Selecting from crystals of three elements by mean nearest-neighbour distance

Our target is a mean nearest-neighbour distance of 2.47 Å, with a tolerance of 0.02 Å. The candidates are 11 crystals of three elements. We compute their mean nearest-neighbour distances one by one with revPBE in VASP 6.6.1. For all candidates, the mean atomic mass is known in advance. The values are as follows.

| candidate | mean atomic mass (u) |
|---|---|
| GaAl3N4 (Pm-3m) | 25.8 |
| V2SiC (R-3m) | 35.5 |
| Zr2SiC (R-3m) | 55.6 |
| TaCo2Rh (P4/mmm) | 100.4 |
| KZnP (P6_3/mmc) | 45.2 |
| Zn5CdS6 (P3m1) | 52.6 |
| Si2Ge3C3 (R3m) | 38.8 |
| TiAgS2 (R3m) | 55.0 |
| ZrNbN2 (P4/mmm) | 53.0 |
| Si6GeC (Pm) | 31.6 |
| SiGe2Sn3 (P3m1) | 88.2 |

For crystals of three elements, earlier results link the mean atomic mass to the mean nearest-neighbour distance. A higher mean atomic mass mostly comes with a larger mean nearest-neighbour distance. The search follows this trend.

The first candidate is Zn5CdS6. Its mean nearest-neighbour distance comes out as 2.39 Å. This is too low. So we choose a crystal with a higher mean atomic mass: Zr2SiC, with 55.6 u. It gives 2.46 Å. The value matches the target within the tolerance. This crystal is the one sought, found after two runs.